This search finds the biaxial strain in the (001) plane for which the density of Ni3PtSiGe3 (Pm) equals 9.611 g/cm³ within 0.009 g/cm³. Calculations: PBEsol, VASP. The search is limited to -2.4, -1.6, -0.8 and 0 %. Runs at other settings are not possible.

The first run, at -0.8 %, gives 9.484 g/cm³.

The value so far is too low. Since stretching a crystal usually lowers its density, the next setting is -2.4 %. It gives 9.608 g/cm³.

That matches 9.611 g/cm³ within the tolerance, and the search is done.